### Finding the pressure at which Zr2TiO6 (P-3m1) reaches a set minimum direct gap

Problem: at which pressure does the minimum direct gap of Zr2TiO6 (P-3m1) reach 2.098 eV, within 0.006 eV? Calculations with PBE in GPAW answer this. At settings other than 0, 3, 6 and 12 GPa, no runs are possible.

At 0 GPa, the first run gives 2.035 eV.

Result of the first run: too low, at an extreme setting. That leaves the settings on one side only. Next: 6 GPa, which gives 2.096 eV. Here the result meets the target of 2.098 eV within the tolerance, and the search is finished.